Calculations with SIESTA 5.4.2, using vdW-DF-C09, are employed to determine the biaxial strain in the (001) plane at which the band gap of MoTeSe (Pm) equals 0.652 eV to within 0.010 eV. Calculations are, however, available only at -0.8, 0, +0.8 and +1.6 %, so the answer must be drawn from these settings alone.

At +0.8 %, the calculation yields 0.580 eV. This is too low, and a single run does not show in which direction to proceed, so a second run is made at +1.6 %. It gives 0.468 eV.

A straight line through the last two runs reaches the target at about +0.29 %. The nearest available setting is 0 %, which gives 0.652 eV. This falls within the tolerance, and the search concludes after three runs.